This part of the work searches over thickness of a hydrogen-capped film with (110) faces for SiC (zinc blende) until its band gap matches 2.038 eV to within 0.020 eV, using PBE+D3 calculations in VASP. The crystal structures were relaxed beforehand with PBE. Runs are only possible at 6.2, 7.7, 9.3 and 10.8 Å.

The first run, at 10.8 Å, gives 1.816 eV. A value that is too low from the very end of the range narrows things down to one side. Our next run therefore used 9.3 Å, and it returned 2.026 eV. With that inside the tolerance, we can stop. The search used two runs altogether.